Matching a desired transverse speed of sound across crystals of space group R-3m that contain oxygen

The aim was to identify, among 12 crystals of space group R-3m that contain oxygen, a crystal whose transverse speed of sound is 2.845 km/s to within 0.080 km/s, with each candidate calculated in turn by PBEsol in VASP.

The mean atomic mass of each candidate, which was already known, is listed in the following table.

```
candidate  mean atomic mass (u)
LiAlO2                       16
AlCuO2                       31
NaMoO2                       38
KYO2                         40
AlGaCu2O4                    36
Sn2SeO3                      61
ScAuO2                       68
KScO2                        29
CaZn3O4                      38
NaScO2                       25
NaSbO2                       44
LiGaO2                       27
```

Since earlier results for crystals of space group R-3m that contain oxygen show that a higher mean atomic mass mostly goes with a lower transverse speed of sound, the candidates are chosen with this in mind. The search starts with KScO2, which yields a transverse speed of sound of 4.349 km/s. With the result above the target, we turned to Sn2SeO3, whose mean atomic mass of 61 u is higher, and found 2.693 km/s. As the result is too low, NaSbO2 was taken next because of its lower mean atomic mass, 44 u, and it gives 2.811 km/s. This matches the target of 2.845 km/s within the tolerance, so this crystal is the one in question.